On the biaxial strain in its plane required for a specified band gap in HfSe2 (single layer)

For HfSe2 (single layer), the biaxial strain in its plane is to be found at which the band gap equals 0.93 eV within 0.02 eV. To this end, a series of calculations is performed in SIESTA with PBE. Runs were possible at 0, +1, +2 and +4 % only, and the discussion below is confined to these settings.

A first run is made at 0 %, yielding 0.69 eV. An extreme setting was chosen for the first run, and the result falls short of the target. Consequently the search is confined to one side of the range. The next run, at +2 %, returns 0.92 eV. As this value is within the tolerance of the target, the search is concluded, having required two runs in total.